Which biaxial strain in the (001) plane brings the mean nearest-neighbour distance of CsCu2Br3 (Cmcm) to 2.6664 Å? We accept results within 0.0008 Å. Each run is done with the unnamed code at the PBE level. Runs are only possible at -3.6, -2.4, -1.2 and 0 %.

The first run, at -1.2 %, gives 2.6741 Å. The search stands at a value that is too high. It is known that stretching a crystal usually moves its atoms apart. Following that, the next setting is -2.4 %. It gives 2.6687 Å. Not far enough yet. Continuing in the same direction, we try -3.6 %. This gives 2.6646 Å. No setting reaches the target of 2.6664 Å. The results for -3.6 % and -2.4 % lie on either side of it. Neither is within the tolerance. The closest is -3.6 %, with 2.6646 Å. A straight line between the two results reaches the target at about -3.1 %.